**Adjusting share of Ga replaced by Al to reach a set density for GaP (zinc blende)**

At which share of Ga replaced by Al does the density of GaP (zinc blende) come to 3.09 g/cm³, within 0.09 g/cm³? This is determined by calculations with PBE+D4 in CP2K. Calculations are restricted to the settings 0, 25, 50, 75 and 100 %.

Starting at 50 %, the result is 3.26 g/cm³. This is too high, and the direction is not yet known. A second run at 25 % gives 3.70 g/cm³. Wrong direction. Going back past the earlier setting to 100 % gives 2.37 g/cm³. The target lies between the results at 50 % and 100 %. The next run, at 75 %, gives 2.81 g/cm³. The search stops here without a result inside the tolerance. The target, 3.09 g/cm³, falls between the values from the neighbouring settings 50 % and 75 %. Setting 50 % gives the closest value, 3.26 g/cm³. By linear interpolation, the target would be reached at about 59 %.